To find a crystal with a band gap of 6.1 eV, within 0.1 eV, among 14 crystals that contain oxygen, we calculate the band gap of the candidates one by one, with HSEsol in VASP 6.6.1. For the structures themselves we relied on a previous relaxation with LDA.

Each candidate's mean atomic mass is known in advance. Here they are.

```
candidate           mean atomic mass (u)
Ba2ZrHfO6 (P4/mmm)                  64.0
GaPO4 (P3_121)                      27.4
Sr2TiSnO6 (P4/mmm)                  43.8
WO3 (ReO3 type)                     58.0
BaTiO3 (R3m)                        46.6
SiGeO4 (P2_1)                       27.5
Ba2TiSnO6 (Pmm2)                    53.7
TiGeO4 (P2_1)                       30.7
KLaTi2O6 (Fm-3m)                    37.0
YScO3 (P3m1)                        36.4
Ba2TaAsO6 (Fm-3m)                   62.7
HfTiO4 (I-4m2)                      48.4
Na2H2SeO (Pm)                       23.8
SiO2 (P3_121)                       20.0
```

In earlier results for crystals that contain oxygen, the mean atomic mass and the band gap mostly move in opposite directions: a higher mean atomic mass tends to come with a smaller band gap. This informs which candidate we take.

We start with GaPO4, which gives 6.8 eV. We are above the target, so we move to a higher mean atomic mass and take TiGeO4 (30.7 u). The result is 5.9 eV. Treating the last two results as lying on a straight line, we expect the target near a mean atomic mass of 30.0 u. We take SiGeO4, whose mean atomic mass of 27.5 u is closest, and get 6.0 eV. The value for SiGeO4, 6.0 eV, meets the target of 6.1 eV, and we needed three runs in total.